This search looks for the pressure giving InTe (rock salt) a volume per atom of 28.522 Å³, with a tolerance of 0.200 Å³. Each run is a PBE calculation in CP2K. For reference, the available settings are 0, 1.5, 3, 4.5 and 6 GPa, and no others.

At 0 GPa the calculation returns 31.335 Å³. 3 GPa was chosen next because pressure lowers the volume per atom and the last value was too high. It comes out at 29.384 Å³. On a straight line through the last two results, the target would lie at about 4.3 GPa. The nearest setting to hand is 4.5 GPa. It gives 28.640 Å³. This meets the target of 28.522 Å³ to within the tolerance, and the search ends.